Out of 10 gold-doped crystals, we want the one with a change in volume per atom of -1.8 %, within 0.1 %. Calculations use PBEsol in VASP and treat one candidate at a time.

From earlier calculations we have the following values of distance to the site's neighbours for the candidates.

```
candidate  crystal structure                                                             defect  mean distance to neighbours (Å)
MgAl7                   R-3m                                         Au-doped, cell of 32 atoms                           2.8980
NiF2                P4_2/mnm                                         Au-doped, cell of 24 atoms                           2.2071
MnCr2S4               spinel                                         Au-doped, cell of 28 atoms                           2.3881
PdPtSi                 I-4m2  Au-doped, +3% biaxial strain in the (001) plane, cell of 24 atoms                           2.7311
Al2CuIr               P6_3mc                                         Au-doped, cell of 32 atoms                           2.6840
ZnO                rock salt                                         Au-doped, cell of 32 atoms                           2.2865
Ba2ZnSb2                Ibam                                         Au-doped, cell of 30 atoms                           2.8235
ZnSnSb2                I-42d                                         Au-doped, cell of 32 atoms                           2.6457
AgSbO3                 Fd-3m                                         Au-doped, cell of 40 atoms                           2.5442
Fe2PtRu               P4/mmm                                         Au-doped, cell of 32 atoms                           2.6869
```

In earlier work on gold-doped crystals, crystals with a larger distance to the site's neighbours mostly had a smaller change in volume per atom. We rely on this trend, within gold-doped crystals, to pick the next candidate.

Starting with Au-doped Fe2PtRu, we find a change in volume per atom of 1.2 %. The value exceeds the target. Next is Au-doped MgAl7, with a larger distance to the site's neighbours, namely 2.8980 Å. The calculation gives -1.8 %. The search ends here, since this is the crystal we wanted.